We calculate the defect formation energy of 11 point defects in crystals that contain zirconium with r2SCAN in VASP, one candidate at a time, until one comes within 0.30 eV of 2.50 eV.

For reference, the candidates and their maximum shifts of a host atom from earlier calculations are:

```
candidate   crystal structure                                                     defect  max. shift of a host atom (Å)
ZrC               zinc blende                          Zr interstitial, cell of 33 atoms                          0.415
ZrHf2TiSi8               C222                        Zr-on-Hf antisite, cell of 24 atoms                          0.012
ZrTa2C3                 P-3m1                           H interstitial, cell of 37 atoms                          0.108
BaZrO3       cubic perovskite                               Ba vacancy, cell of 39 atoms                          0.116
ZrSeS                    Imma                               Se vacancy, cell of 23 atoms                          0.365
ZrCr2             cubic Laves                               Cr vacancy, cell of 23 atoms                          0.082
Zr4Co7Ge6               Im-3m                               Zr vacancy, cell of 33 atoms                          0.159
Ba2ZrSnO6              P4/mmm                 O vacancy (next to 2 Sn), cell of 29 atoms                          0.337
Zr2Hf2TiN5               C2/m  N vacancy (next to 2 Hf, 1 Ti and 3 Zr), cell of 29 atoms                          0.080
ZrHf2SnO8               I-42m                          Sn interstitial, cell of 25 atoms                          0.700
ZrVF6                   Fm-3m                         Zr-on-V antisite, cell of 32 atoms                          0.073
```

For point defects in crystals that contain zirconium, earlier calculations suggest that maximum shift of a host atom and defect formation energy tend to rise together. The choice of the next candidate follows this trend.

The first candidate is the N vacancy in Zr2Hf2TiN5, and its defect formation energy comes out at 3.72 eV. Above target. Going to a smaller maximum shift of a host atom, we calculate the Zr-on-Hf antisite in ZrHf2TiSi8 (0.012 Å) and get -0.10 eV. A straight line through the last two results puts the target at a maximum shift of a host atom of about 0.058 Å. Of the candidates left, the Zr-on-V antisite in ZrVF6 comes nearest with 0.073 Å, and it gives 1.04 eV. The search ends here without a match. Based on the results so far and the rule that guided the search, the wanted crystal should have a maximum shift of a host atom between 0.073 Å and 0.080 Å, but none of the untried candidates falls in that range. The closest result came from the N vacancy in Zr2Hf2TiN5, at 3.72 eV.